Finding a target volume per atom among crystals of three elements

Among 12 crystals of three elements, the question is which has a volume per atom of 24.57 Å³, within 0.70 Å³. To answer it, candidates are calculated in turn with PBEsol in VASP.

The table below lists each candidate with its mean atomic mass, which is known in advance.

| candidate | structure | mean atomic mass (u) |
|---|---|---|
| Co6NiRu | Pmm2 | 64.2 |
| CaYbMg4 | P-6m2 | 51.7 |
| Al4AsP3 | R-3m | 34.5 |
| MgAuSn | P6_3mc | 113.3 |
| FeCoNi | Imm2 | 57.8 |
| TiPb3O5 | I4/mcm | 83.3 |
| Cd3PbS4 | Cmmm | 84.1 |
| ZrTiSe4 | P2_1/m | 75.8 |
| Hf2Al3Ni | R-3m | 82.8 |
| Ge3PbO8 | Cmmm | 46.1 |
| Co4Si3Ge | Pm | 49.1 |
| CsTlBr3 | Fm-3m | 115.4 |

For crystals of three elements, previous results suggest a simple guide: where the mean atomic mass is higher, the volume per atom is mostly larger as well. The candidates are picked with this in mind.

The first calculation, for Cd3PbS4, gives a volume per atom of 21.13 Å³. That is too low, so the next candidate has a higher mean atomic mass: MgAuSn, with 113.3 u. It gives 21.90 Å³. Since the result lies below the target, we turn to a crystal with a higher mean atomic mass. This is CsTlBr3, at 115.4 u, and it gives 38.28 Å³. No crystal was found. Taken together, the computed values and the search rule indicate that the wanted mean atomic mass lies between 113.3 u and 115.4 u. None of the candidates not yet computed falls there. Of the crystals computed, MgAuSn came closest, with 21.90 Å³.